Selecting from crystals of space group Pm-3m by linear thermal expansion coefficient at 300 K

Question: which of 15 crystals of space group Pm-3m has a linear thermal expansion coefficient at 300 K of 16.28 ×10⁻⁶/K, within 0.70 ×10⁻⁶/K? The linear thermal expansion coefficient at 300 K is calculated one candidate at a time with PET-OMAD-S in UPET.

Known bulk moduli of the candidates, from earlier calculations:

| candidate | bulk modulus (GPa) |
|---|---|
| Li8Te3S | 28 |
| Sc4AsP3 | 84 |
| YSc3S4 | 104 |
| Y4AsP3 | 75 |
| Ba3SrF8 | 59 |
| ZrIn3N4 | 174 |
| Ca4TeS3 | 53 |
| La4AsP3 | 61 |
| BaCa3S4 | 55 |
| Ca3CdO4 | 115 |
| Rb3KF4 | 30 |
| CdNi3C | 197 |
| Sc3SnB | 84 |
| ZrTi3C4 | 228 |
| CaMg3O4 | 142 |

The choice of candidates follows a trend seen earlier for crystals of space group Pm-3m. Those with a higher bulk modulus mostly have a smaller linear thermal expansion coefficient at 300 K.

1. The first candidate is BaCa3S4. Its linear thermal expansion coefficient at 300 K comes out as 15.16 ×10⁻⁶/K.
2. Too low, so a crystal with a lower bulk modulus is next: Ca4TeS3 (bulk modulus 53 GPa). It gives 16.02 ×10⁻⁶/K.

This crystal meets the target within the tolerance. The search stops here.